Which of the crystals that contain indium comes closest to the target volume per atom

The question for this part of the work was which of 12 crystals that contain indium reaches a volume per atom of 10.772 Å³, within 0.400 Å³. We answered it with SevenNet-0 calculations in SevenNet, one candidate after another.

Below, each candidate appears with its mean atomic mass, which was available from the outset.

\begin{tabular}{lr}
\hline
candidate & mean atomic mass (u) \\
\hline
LiNb2InN4 (I-4m2) & 45.45 \\
GaIn3Sb2As2 (P3m1) & 100.94 \\
Sc3InN4 (Cmmm) & 38.21 \\
LiInO (P4/mmm) & 45.92 \\
Y3In2N5 (Immm) & 56.64 \\
Al2In2BP5 (Cm) & 44.93 \\
Al3InO6 (R3) & 29.18 \\
Sc2Al3In2N7 (R3m) & 35.61 \\
ScAlGa4In2O12 (P1) & 38.62 \\
ScGa2InO6 (P-3m1) & 39.52 \\
Al3GaIn2N6 (Cm) & 38.70 \\
GaInBi2O6 (P-6m2) & 69.85 \\
\hline
\end{tabular}

For crystals that contain indium, previous results indicate that the volume per atom tends to be larger where the mean atomic mass is higher, and the choice of the next candidate followed this trend.

Our starting point was LiInO, for which the calculation gave 13.856 Å³. The result was too high. We therefore chose a candidate with a lower mean atomic mass, Sc2Al3In2N7 with 35.61 u, and obtained 10.623 Å³. This is the crystal that was sought, so the search ended here after two runs.